This brief records a search among 9 crystals that contain lanthanum for a formation energy of -2.9149 eV/atom (tolerance 0.1000 eV/atom). Each candidate is calculated in turn with GPAW 26.7.0 at the LDA level.

For all candidates, the mean atomic mass is available in advance, as follows.

```
candidate	mean atomic mass (u)
La2GaAg4Pb (R-3m)	123.3
LaZn (CsCl type)	102.1
LaZn5 (P6/mmm)	77.6
La2BrNF2 (P-6m2)	68.3
Sr2LaNbO6 (Amm2)	50.3
KLaNb2O6 (I-42m)	46.0
LaYSn6 (Fm-3m)	117.5
LaAl4 (I4/mmm)	49.4
KLaO2 (R-3m)	52.5
```

Earlier results for crystals that contain lanthanum show that those with a higher mean atomic mass mostly also have a higher formation energy. This relation guides the choice of the next candidate.

1. La2GaAg4Pb is calculated first. Its formation energy is -0.3174 eV/atom.
2. The result is too high, so a crystal with a lower mean atomic mass is taken next: La2BrNF2, with a mean atomic mass of 68.3 u. It gives -2.9594 eV/atom.

This candidate satisfies the target within the tolerance, which completes the search after two runs.